**Finding the right biaxial strain in the (0001) plane for a chosen density in ZrCu2P2 (P-3m1)**

At which biaxial strain in the (0001) plane does the density of ZrCu2P2 (P-3m1) reach 6.198 g/cm³, within 0.010 g/cm³? Calculations with PBEsol in GPAW can answer this. Runs were possible at a fixed set of settings only. These were -0.8, 0, +0.8 and +1.6 %.

The search begins at 0 %, with a result of 6.166 g/cm³. It is known that stretching a crystal usually lowers its density. With the value too low, the search turns to -0.8 %. The result there is 6.228 g/cm³. The best the search can offer is -0.8 %, with 6.228 g/cm³. It is not within the tolerance. The target of 6.198 g/cm³ lies between the results for the neighbouring settings -0.8 % and 0 %. On a straight line between those results, it would be reached at about -0.41 %.